Among 10 films with (11-20) faces that contain arsenic, one with an ionisation energy of 4.97 eV to within 0.05 eV was sought. Candidates were calculated one at a time with PBEsol in SIESTA 5.4.2. Before these calculations, the structures had been relaxed with r2SCAN.

From earlier calculations, the band gap is already known for every candidate. These values are collected below.

```
candidate	crystal structure	film	band gap (eV)
KAsF6(11-20)	R-3	11.1 Å	5.294
Al3GaBiAs3(11-20)	R3m	10.3 Å	0.385
Cs4CdAsP(11-20)	R3m	15.5 Å	0.495
In3AsP2(11-20)	P3m1	6.3 Å	0.611
In3AsPN(11-20)	P3m1	4.0 Å	1.625
Ga3AlAs4(11-20)	P3m1	10.0 Å	1.371
LuZnCuAs2(11-20)	P3m1	8.1 Å	0.618
AlGaInAs3(11-20)	P3m1	8.3 Å	1.188
GaIn4As5(11-20)	R3m	6.4 Å	0.497
Tl3AsSe3(11-20)	R3m	9.8 Å	1.226
```

In earlier results for films with (11-20) faces that contain arsenic, a larger band gap usually came with a higher ionisation energy. Candidates were selected with this in mind.

1. Calculation starts with Ga3AlAs4(11-20), which gives 5.17 eV.
2. The value lies above the target. The search therefore moves to AlGaInAs3(11-20), whose band gap of 1.188 eV is smaller, and obtains 5.09 eV.
3. As the value is above the target, In3AsP2(11-20) is chosen next for its smaller band gap of 0.611 eV, and it gives 5.06 eV.
4. Too high. A crystal with a smaller band gap is chosen, Cs4CdAsP(11-20) (0.495 eV), and gives 1.76 eV.
5. Since the value falls short, a candidate with a larger band gap comes next. That is GaIn4As5(11-20) (0.497 eV), which gives 4.96 eV.

For GaIn4As5(11-20), the value of 4.96 eV agrees with 4.97 eV within the tolerance.